Which of 11 crystals of three elements has a formation energy of -1.090 eV/atom, within 0.090 eV/atom? Candidates are calculated one by one, using LDA in Quantum ESPRESSO. The mean atomic mass of each candidate is already known and is listed below.

| candidate | structure | mean atomic mass (u) |
|---|---|---|
| Zr6NiTe2 | P-62m | 95.7 |
| Fe3Co2Pd2 | R3m | 71.2 |
| CdNiF4 | P4/mmm | 41.2 |
| AlWS4 | Cmmm | 56.5 |
| Cd2HgF6 | Immm | 59.9 |
| Zr2Ru3N5 | R-3m | 55.6 |
| Co3Ni3Pt2 | P4mm | 92.9 |
| Mg2ZnO3 | P6_3mc | 27.0 |
| AlCuGe | half-Heusler | 54.4 |
| MgZnSe2 | R3m | 61.9 |
| CdNi2O4 | spinel | 42.0 |

Past results for crystals of three elements suggest that a higher mean atomic mass mostly means a higher formation energy, and this is used to guide the search.

Zr2Ru3N5 was calculated first and gives -0.770 eV/atom. Being too high, this points towards a lower mean atomic mass. The candidate CdNi2O4, with a mean atomic mass of 42.0 u, gives -1.103 eV/atom. This is the crystal sought, and the search ends after two runs.